**Selection of a crystal with a given density from a set of crystals of space group C2/c**

Which of 13 crystals of space group C2/c has a density of 4.9 g/cm³, to within 0.2 g/cm³, is determined by calculating one candidate after another with SevenNet-0 in SevenNet.

The following table gives the known mean atomic mass of each candidate.

```
candidate  mean atomic mass (u)
Na3I2Cl                      60
GaAuO3                       63
Sn2TeO5                      56
InAuO3                       72
CdSi2SnO6                    38
AlAuO3                       54
Hf4Ta2In5                   150
Cu2PbO2                      73
LaTaO4                       64
CeSnO4                       54
FeSO4F                       24
Ca2TeO5                      36
Nb2O5                        38
```

Earlier results for crystals of space group C2/c show that those with a higher mean atomic mass mostly have a higher density. This was used to guide the choice of candidates.

1. For GaAuO3, the first candidate, the density is calculated to be 8.3 g/cm³.
2. A crystal with a lower mean atomic mass is required because the result lies above the target. Ca2TeO5, with a mean atomic mass of 36 u, is calculated next and gives 4.5 g/cm³.
3. A crystal with a higher mean atomic mass is required because the result lies below the target. CdSi2SnO6, with a mean atomic mass of 38 u, is calculated next and gives 4.8 g/cm³.

This is within the tolerance of the target, 4.9 g/cm³, and this crystal is therefore identified as the one sought. The search ended after three runs.